Choosing among crystals that contain phosphorus by their minimum direct gaps

The task is to find, among 14 crystals that contain phosphorus, one whose minimum direct gap is 5.04 eV to within 0.20 eV. Each candidate is calculated separately with PBEsol in Quantum ESPRESSO. The formation energy of the candidates, from earlier calculations, is as follows.

```
candidate	structure	formation energy (eV/atom)
In8AsP7	Fmm2	-0.200
Ga3As2P	I-4m2	-0.342
GaB2P3	I-4m2	-0.244
InB3P4	I-42m	-0.095
Al2In3As2P3	Imm2	-0.310
GaInAsP	Pmm2	-0.252
AlSiP	R3m	-0.333
Ga3AsP2	I-4m2	-0.369
Ga4InAs2P3	Cm	-0.318
ScPO4	I4_1/amd	-3.017
SrCa3Zn2P4	Amm2	-0.829
Al5B2P7	Imm2	-0.382
LiZnPO4	I-4	-2.199
Al8AsP7	R3	-0.425
```

For crystals that contain phosphorus, earlier results show that formation energy and minimum direct gap mostly move in opposite directions: a higher formation energy usually means a smaller minimum direct gap. The choice follows from this.

1. The first candidate is Al2In3As2P3, with a minimum direct gap of 0.90 eV.
2. Since the value is too low, we choose ScPO4, whose formation energy is lower, at -3.017 eV/atom. Its result is 4.96 eV.

This is the crystal we were looking for, so the search ends here.